## Al2GaN3 (Imm2): choosing the thickness of a film with (010) faces to reach a target mean nearest-neighbour distance

For Al2GaN3 (Imm2), we search for the thickness of a film with (010) faces that brings the mean nearest-neighbour distance to 1.8761 Å within 0.0020 Å. Each run is a PBE+D3(BJ) calculation in CP2K 2026.2. We can run the calculation at 4.7, 9.4, 14.1 and 18.7 Å, and at no other setting.

The search begins at 9.4 Å, with a result of 1.8607 Å. The result lies below the target, but a single run says nothing about the direction. A second run at 14.1 Å gives 1.8752 Å. That is close enough to the target of 1.8761 Å, and the search stops after two runs.